Which of the crystals that contain gold has the density we want?

Calculations with PBE in VASP 6.6.1 are made one candidate at a time, to find which of 16 crystals that contain gold has a density of 15.37 g/cm³, within 0.40 g/cm³.

Already on hand for all candidates is the mean atomic mass, given below.

```
candidate	mean atomic mass (u)
AuRu (CsCl type)	149.02
Na3AuSb3 (Pm-3m)	90.17
Ta2Au (cubic Laves)	186.29
AgAu (rock salt)	152.42
YAuC2N2 (P-1)	56.32
Be3AuSn (Pm-3m)	68.54
AgAu2 (Immm)	167.27
Ca3Y3Au (Pm-3m)	83.42
AuRh2 (cubic Laves)	134.26
BaAuS (Cmcm)	122.12
HoAuCl4 (F-43m)	83.95
GaAuC2N2 (Immm)	53.12
CdAu (CsCl type)	154.69
Cu2Au3 (Pm-3m)	143.60
AuRuCl4 (Cmmm)	73.31
Cu2Au (antifluorite)	108.02
```

For crystals that contain gold, earlier calculations suggest that the density is mostly higher when the mean atomic mass is higher. The choice of candidates follows that trend. First up is YAuC2N2, with a result of 5.81 g/cm³. Since the value is below the target, AuRu follows, its mean atomic mass of 149.02 u being higher. It returns 15.63 g/cm³. This crystal fits, and the search ends here.